### Matching a wanted volume per atom within a set of crystals of space group I4_1md

Target: a volume per atom of 8.96 Å³, with a tolerance of 0.20 Å³. Candidates: 9 crystals of space group I4_1md. Each is calculated in turn with LDA in Quantum ESPRESSO. The mean atomic mass of each candidate is already known and listed below:

```
candidate  mean atomic mass (u)
NbN                       53.46
NbP                       61.94
WAs                      129.38
GeSnO4                    42.56
TaP                      105.96
NbAs                      83.91
MnCr2O4                   31.85
MoAs                      85.44
RuSiO4                    32.19
```

Earlier results for crystals of space group I4_1md show that those with a higher mean atomic mass mostly have a larger volume per atom. We use this to guide the choice. The calculation for WAs, our first candidate, gives a volume per atom of 15.77 Å³. The last value is too high. A lower mean atomic mass points to NbN, at 53.46 u, which gives 10.49 Å³. That result is too high, so a crystal with a lower mean atomic mass comes next: RuSiO4, whose mean atomic mass is 32.19 u. It gives 8.88 Å³. The result is close enough to 8.96 Å³, so we have found the crystal we were after.